At which biaxial strain in the (0001) plane does the in-plane stress of WMo3N4 (P3m1) reach −5.570 GPa, within 1.000 GPa? I answered this with PET-OMat-S calculations in UPET. Runs are possible at -1.6, -0.8, +0.8 and +1.6 % and at no other settings.

I began with −1.6 % and got −12.072 GPa.

The result so far is too low. Since more stretching needs more tensile stress, I moved to −0.8 %, which gives −5.855 GPa.

−0.8 % gives −5.855 GPa, close enough to −5.570 GPa. Done after two runs.